Target: a mean nearest-neighbour distance of 1.934 Å for MgZnGe2O6 (R3), within 0.002 Å. The biaxial strain in the (0001) plane is varied. Runs use PBEsol in VASP. Runs are available only at 0, +1.5, +3 and +4.5 %.

The search starts at 0 %. The result is 1.903 Å. The value is too low, and stretching a crystal usually moves its atoms apart. So +3 % comes next. It gives 1.935 Å.

This meets the target of 1.934 Å. No further runs. By interpolation between runs, the setting for exactly 1.934 Å is about +2.91 %.